This search looks for the biaxial strain in the (0001) plane that brings the strain normal to the plane of PBr3 (P6_3) to -0.522 %, to within 0.100 %, using rev-vdW-DF2 in VASP. Runs are available at -1, -0.5, +0.5 and +1 % and at no other settings.

The first run, at -1 %, gives 1.135 %.

It is known that a crystal that is stretched in a plane usually gets thinner across it. Since the value found so far is too high, the search shifts accordingly to +0.5 %, where the result is -0.543 %. That falls inside the tolerance, which brings the search to a close.